Matching a target density within crystals that contain potassium

Task: among 11 crystals that contain potassium, find one with a density of 4.98 g/cm³, within 0.10 g/cm³. Method: PBE. Program: VASP. One candidate per run.

For every candidate, the mean atomic mass is known in advance. It is listed below.

\begin{tabular}{lrr}
\hline
candidate & structure & mean atomic mass (u) \\
\hline
KGdTeSe & R3m & 100.73 \\
K5PS4Cl2 & Amm2 & 35.47 \\
K5Sr2P3 & Fmmm & 46.37 \\
KScBr4 & Cmmm & 67.28 \\
KAu2 & P6\_3/mmc & 144.35 \\
RbKHfCl6 & F-43m & 57.31 \\
K5I2N & P4/mmm & 57.91 \\
K2CdPbSbP & Pm & 91.76 \\
KLi2AuO2 & Imm2 & 46.99 \\
K3Nb2Ag6PS12 & I222 & 56.92 \\
KNa3Se2 & C2/m & 44.34 \\
\hline
\end{tabular}

Among crystals that contain potassium, a higher mean atomic mass mostly goes with a higher density, according to earlier results. We use this to choose the next candidate.

The search starts with K3Nb2Ag6PS12. Result: 3.78 g/cm³. The result is too low. Next is a crystal with a higher mean atomic mass: KScBr4, with 67.28 u. It gives 3.03 g/cm³. KScBr4 moved the value away from the target, against the rule of thumb. The mean atomic mass alone does not decide the result. The search continues. Since the value is too low, I choose a crystal with a higher mean atomic mass, namely K2CdPbSbP at 91.76 u. Its result is 4.22 g/cm³. A linear estimate places the target near a mean atomic mass of 107.39 u. The next candidate is KGdTeSe (100.73 u), the closest of those remaining, with a result of 5.01 g/cm³. This crystal is the one sought. The search ends.